The aim is to find the strain along [0001] under uniaxial stress at which Li2Ta3MnO8 (R3m) has a mean nearest-neighbour distance of 2.0347 Å, to within 0.0007 Å. Each trial setting is calculated with PBE using SIESTA. Runs are available at 0, +1, +2 and +3 % and at no other settings.

A first calculation at 0 % returns 2.0251 Å.

The value obtained so far is too low. Since stretching a crystal usually moves its atoms apart, the next run uses +1 %, which gives 2.0293 Å.

Drawing a straight line through the last two points puts the target near +2.3 %. We run the closest available setting, +2 %, and obtain 2.0347 Å.

The result is close enough to the target of 2.0347 Å, and no further runs are needed.